Calculations with SevenNet-0 in SevenNet are used to identify which of 13 crystals that contain lead reaches an elastic constant C33 of 140.3 GPa, within 9.0 GPa, by taking the candidates one at a time.

From earlier calculations, we know the volume per atom of each candidate. The values are collected in the table below.

```
candidate   structure  volume per atom (Å³)
YGaPb           P-62m                  25.1
SnPb2Se3        P-3m1                  29.3
CsTlPb2F6          R3                  22.5
Na5Pb2O6        P-31m                  16.0
Ba2Sn3PbO9     P4/mmm                  14.5
Pb2TeSe        P4/mmm                  32.9
TiNbPb2O6      P4/mmm                  13.3
CaPt3PbO8         R3m                  14.2
Rb2PbSeSO6       R-3m                  19.2
CsInPb2F6          R3                  22.9
Sn4PbTe4Se     I4/mmm                  32.4
Ge7Pb            P3m1                  26.3
Si2PbN4         I-42d                  12.2
```

Earlier results for crystals that contain lead show that those with a larger volume per atom mostly have a lower elastic constant C33. This trend guides the choice of which candidate to try next.

1. The search begins with TiNbPb2O6, which yields 285.0 GPa.
2. Because the last value is too high, the next candidate should have a larger volume per atom. Ge7Pb, at 26.3 Å³, is chosen and yields 61.9 GPa.
3. If the last two results are joined by a straight line, the target falls at a volume per atom of about 21.7 Å³. The nearest candidate still available is CsTlPb2F6, at 22.5 Å³, with a result of 30.7 GPa.
4. The calculation for CsTlPb2F6 goes against the rule of thumb, since the result moved away from the target. Other factors besides the volume per atom matter, but we continue the search. Since the value lies below the target, we turn to a crystal with a smaller volume per atom, namely CaPt3PbO8 with 14.2 Å³, and obtain 144.4 GPa.

This crystal is therefore the one the search was looking for.